Which of the films with (11-20) faces meets a target ionisation energy?

Which of 9 films with (11-20) faces has an ionisation energy of 5.49 eV, within 0.06 eV? To answer this, the ionisation energy is calculated candidate by candidate at the PBEsol level using GPAW. The band gap of each candidate, known from earlier calculations, is listed below.

| candidate | crystal structure | film | band gap (eV) |
|---|---|---|---|
| MgSnSb2(11-20) | R3m | 9.3 Å | 0.310 |
| Hg3Te2Se(11-20) | P3m1 | 9.1 Å | 0.629 |
| Al3InN4(11-20) | P3m1 | 6.4 Å | 1.509 |
| GeSn(11-20) | wurtzite | 4.3 Å, H-capped | 2.368 |
| MgZnO2(11-20) | R3m | 9.7 Å | 1.878 |
| NaSbTeSe(11-20) | R3m | 6.3 Å | 0.621 |
| CaZnCdSb2(11-20) | P3m1 | 9.1 Å | 0.713 |
| SrGaSiH(11-20) | P3m1 | 4.2 Å | 0.538 |
| GaAlAs2(11-20) | R3m | 16.1 Å | 0.854 |

For films with (11-20) faces, earlier data suggest that the ionisation energy is mostly higher where the band gap is larger, which is used to direct the search.

The search starts with MgSnSb2(11-20), yielding 4.82 eV. With the value too low, a larger band gap is sought, and GaAlAs2(11-20) (0.854 eV) is selected. It returns 5.14 eV. A linear estimate from the last two results suggests that the target corresponds to a band gap near 1.449 eV. The nearest remaining candidate is Al3InN4(11-20), with 1.509 eV, which yields 5.51 eV. This crystal thus satisfies the target, and the search ends after three runs in total.